### Crystals of space group P3m1: identification of a crystal with a specified maximum zone-centre phonon frequency without LO shift

Target: a maximum zone-centre phonon frequency without LO shift of 343.7 cm⁻¹ within 20.0 cm⁻¹, among 10 crystals of space group P3m1. Each candidate was calculated individually with PET-OMAD-S using UPET. The volume per atom of each candidate, taken from earlier calculations, is listed below.

| candidate | volume per atom (Å³) |
|---|---|
| TaGaC2 | 13.4 |
| InB2SbP2 | 17.8 |
| Si5GeC4 | 12.4 |
| Cu2AgIr | 13.5 |
| AlGa3Sb4 | 28.7 |
| AlGaBiAs | 27.0 |
| Al2B6AsP7 | 13.5 |
| Al2GaAs2P | 22.0 |
| Al2InAs3 | 24.6 |
| Ga2SbAs | 25.6 |

Earlier results for crystals of space group P3m1 show that those with a larger volume per atom mostly have a lower maximum zone-centre phonon frequency without LO shift. This trend guided the choice of candidates.

For InB2SbP2, the first candidate, the calculated maximum zone-centre phonon frequency without LO shift is 713.3 cm⁻¹. The value lies above the target. AlGaBiAs, whose volume per atom is larger at 27.0 Å³, was calculated next and gives 337.0 cm⁻¹. With this result within the tolerance, the search is complete. It required two runs.